**Biaxial strain in the (0001) plane as a route to a target minimum direct gap in WMoS4 (P-6m2)**

At which biaxial strain in the (0001) plane does the minimum direct gap of WMoS4 (P-6m2) reach 3.143 eV, within 0.050 eV? Calculations with PBE0@PBE in GPAW answer this. Prior to the calculations, PBE+D3(BJ) was used to relax the crystal structures. Runs could be performed at -3, -1.5, 0, +1.5 and +3 % and at no other settings.

The search begins at 0 %, which gives 2.785 eV. Since the value is too low and a single run gives no direction, a second one follows at +1.5 %, yielding 2.579 eV. A straight line through the last two runs reaches the target at about -2.6 %. The nearest available setting is -3 %, which gives 3.255 eV. With the target bracketed by the runs at -3 % and 0 %, the next choice is -1.5 %. It gives 3.011 eV. Between -3 % and -1.5 %, which are neighbours among the available settings, the target of 3.143 eV is crossed, yet both results miss the tolerance. Of these, -3 % comes closest at 3.255 eV. Linear interpolation places the target near -2.3 %.

The runs described above are collected in the table below, in the order in which they were carried out.

| strain (%) | minimum direct gap (eV) |
|---|---|
| 0 | 2.785 |
| 1.5 | 2.579 |
| -3 | 3.255 |
| -1.5 | 3.011 |